# Looking through crystals of space group Cm that contain tellurium for a given band gap

Here we search among 8 crystals of space group Cm that contain tellurium for one with a band gap of 0.256 eV, within 0.010 eV. Each candidate is calculated in turn with PW91 in GPAW 26.7.0. Before these calculations, the structures were relaxed with a different method, r2SCAN.

The table below lists the known mean atomic mass of each candidate.

| candidate | mean atomic mass (u) |
|---|---|
| Zn2Cd2HgTe5 | 119.4 |
| Bi2Sb2Te4SeS | 128.3 |
| BiSbTe2Se | 133.0 |
| ZnCdHgTe3 | 126.9 |
| Zn4TeSeS2 | 66.5 |
| Zn4Cd2Te3S3 | 80.4 |
| Hg4TeSeS2 | 134.1 |
| Cd4TeSeS2 | 90.0 |

Within crystals of space group Cm that contain tellurium, earlier results show the mean atomic masses and band gaps mostly moving in opposite directions, with a higher mean atomic mass usually meaning a smaller band gap. This is what guides our choice.

Starting with Zn4Cd2Te3S3, we get 0.544 eV. The result is above the target, so we pick a crystal with a higher mean atomic mass. ZnCdHgTe3, at 126.9 u, gives 0.256 eV. Its value matches the target of 0.256 eV within the tolerance, so this is the crystal the search was meant to find.